# Search for a target bulk modulus among crystals of four elements

From a set of 11 crystals of four elements, a crystal with a bulk modulus of 176 GPa, within 5 GPa, is to be found. For this, PET-MAD-S 1.6 calculations in UPET are carried out on one candidate after another.

The mean nearest-neighbour distance of each candidate is known from earlier calculations and is listed below.

\begin{tabular}{lrr}
\hline
candidate & structure & mean nearest-neighbour distance (Å) \\
\hline
VWCN & P3m1 & 2.0901 \\
Mg3Zn4Cd2Se9 & Cm & 2.5005 \\
ZrHfTi2N2 & Pm & 2.1481 \\
NaHgAsS3 & Cc & 2.3863 \\
Ba2ZrSnO6 & P4/mmm & 2.2458 \\
MgCd7Se2S6 & P3m1 & 2.5408 \\
Ga10SbAs2P7 & Pm & 2.3794 \\
Al3Ga3AsP5 & Pmm2 & 2.3724 \\
Ti6V3WSi6 & P312 & 2.5215 \\
MgCd3Se2S2 & P3m1 & 2.5482 \\
HfReTe2S2 & Imm2 & 2.5315 \\
\hline
\end{tabular}

In earlier results for crystals of four elements, the mean nearest-neighbour distances and bulk moduli mostly move in opposite directions: a larger mean nearest-neighbour distance goes with a lower bulk modulus. The search draws on this.

The first calculation concerns Ba2ZrSnO6. Its bulk modulus comes out at 153 GPa. The result lies below the target. Moving to a smaller mean nearest-neighbour distance, the next candidate is ZrHfTi2N2 (2.1481 Å), which gives 178 GPa. With this result inside the tolerance, the search identifies this crystal as the one sought.